To find the strain along the line at right angles to a shortest lattice vector under uniaxial stress at which WMoS4 (single layer) has a mean nearest-neighbour distance of 2.3944 Å within 0.0008 Å, runs at several settings are calculated with Stillinger-Weber in LAMMPS 22 Jul 2025. Calculations are available only at 0, +1.5, +3 and +4.5 %.

A first run at 0 % yields 2.3838 Å. So far the value is too low. It is known that stretching a crystal usually moves its atoms apart, and this points to +1.5 % as the next setting. The calculation there gives 2.3896 Å. The last two runs, joined by a straight line, point to about +2.7 %. The nearest setting on offer is +3 %. It gives 2.3942 Å. The target is reached within the tolerance, and the search finishes here.